This search targets a density of 5.244 g/cm³, within 0.040 g/cm³, for YCuSO (Pmm2), varying the pressure. All runs use AM05+U in VASP. Calculations are available only at the following settings: 0, 5, 10, 15 and 20 GPa.

The search starts at 0 GPa, with a result of 4.978 g/cm³. It is known that pressure raises the density. As the value was too low, the search moved to 5 GPa, and the result was 5.236 g/cm³. The result agrees with the target of 5.244 g/cm³ within the tolerance, so no further runs were made.